## Reaching a chosen minimum direct gap in GaAs (zinc blende) by adjusting the thickness of a film with (110) faces

We determine the thickness of a film with (110) faces at which the minimum direct gap of GaAs (zinc blende) reaches 1.27 eV within 0.06 eV, using HSE06@PBE calculations in GPAW 26.7.0. Before the present calculations, each structure was relaxed with PBE. Within this study, simulations are restricted to 4.1, 8.2, 12.2 and 16.3 Å.

We start at 4.1 Å and obtain 2.43 eV. Here the first setting, taken from one end of the range, gave too high a result. Consequently, the search moves to 8.2 Å, which gives 1.74 eV. Since the previous step did not go far enough, 12.2 Å is tried and returns 1.45 eV. The last step went the right way but not far enough, so 16.3 Å is next. It gives 1.29 eV. The result agrees with the target of 1.27 eV within the tolerance, and the search is complete.